Finding the pressure at which Ag2O (Pn-3m) reaches the wanted volume per atom

The task was to find, by calculation with PBE in the unnamed plane-wave code, the pressure at which Ag2O (Pn-3m) has a volume per atom of 17.9 Å³ within 0.1 Å³. Keep in mind that we can run it at -2, -1, 0, 0.3, 0.7, 1.5, 3, 5 and 10 GPa, and at no other setting.

At 0 GPa, the first calculation gave 18.6 Å³. The value so far is too high. Since pressure lowers the volume per atom, the next setting belongs on the side that corrects this, so I tried 0.7 GPa, which gives 18.4 Å³. The linear estimate from the two latest runs is about 2.45 GPa. At 3 GPa, the nearest setting available, the result was 17.9 Å³. This result is close enough to 17.9 Å³, so no further runs are needed. The search took three runs in total.

The runs described so far are listed below in the order they were made.

<table>
<tr><th>pressure (GPa)</th><th>volume per atom (Å³)</th></tr>
<tr><td>0</td><td>18.6</td></tr>
<tr><td>0.7</td><td>18.4</td></tr>
<tr><td>3</td><td>17.9</td></tr>
</table>